Among 13 crystals of space group P3m1 that contain carbon, the one with a formation energy of 0.648 eV/atom, within 0.040 eV/atom, is sought. The formation energy is calculated with r2SCAN+D3(BJ) in VASP 6.6.1 for one candidate at a time.

For each candidate, the volume per atom obtained in earlier calculations is shown below.

```
candidate  volume per atom (Å³)
GeSn2C                   21.763
Ge2PbC3                  14.443
SiGe2C3                  11.644
Si2GeC3                  10.806
Si2PbC3                  12.763
Si2SnC3                  12.097
GePb2C                   24.695
TaNbSb2C4                18.378
Si2GeC                   15.005
Si5Ge4C3                 16.805
Ge3C                     17.038
Ge11C                    20.953
Si4SnC5                  11.327
```

Earlier results for crystals of space group P3m1 that contain carbon show that those with a larger volume per atom mostly have a higher formation energy. This is used to guide the choice of candidates.

1. The search starts with Si4SnC5, which gives -0.048 eV/atom.
2. The last result falls short of the target. A candidate with a larger volume per atom is therefore calculated: Ge11C (20.953 Å³), which yields 0.232 eV/atom.
3. A larger volume per atom is sought in the next candidate because the last result lies below the target. This leads to GePb2C, with 24.695 Å³, which gives 1.001 eV/atom.
4. Drawing a straight line through the last two points, the target should sit near a volume per atom of 22.977 Å³. GeSn2C is nearest among those left, with 21.763 Å³, and comes out at 0.642 eV/atom.

The target is thereby met within the tolerance, and this crystal is taken as the one looked for.